# InGaZnO4 (R3m): setting the transverse strain by strain along [1-100] under uniaxial stress

The question is which strain along [1-100] under uniaxial stress brings the transverse strain of InGaZnO4 (R3m) to -0.273 %, within 0.050 %. Calculations with PET-OMat-S in UPET answer it. Runs are possible only at -1.5, -0.75, +0.75 and +1.5 %.

The first run, at -1.5 %, gives 0.510 %. So far the result is too high. Since a crystal that is stretched in one direction usually shrinks across it, the next setting is +0.75 %. It gave -0.256 %. The result lies within the tolerance. No further runs are needed.